# Dependence of the mean nearest-neighbour distance of Si3Ge (Fmm2) on strain along [100] under uniaxial stress

The aim is to find the strain along [100] under uniaxial stress at which the mean nearest-neighbour distance of Si3Ge (Fmm2) reaches 2.3825 Å, within 0.0010 Å. This is determined by calculations with r2SCAN in GPAW 26.7.0. No settings other than -1, 0, +1 and +2 % are accessible in the calculations.

The search was started at 0 %, where a value of 2.3672 Å was obtained. Because stretching a crystal usually moves its atoms apart, a result that is too low indicates on which side the next setting lies. +1 % was therefore run, giving 2.3747 Å. A straight line through the last two runs reaches the target at about +2.0 %. The nearest available setting, +2 %, gave 2.3823 Å. The target of 2.3825 Å is thereby met within the tolerance, and the search was stopped.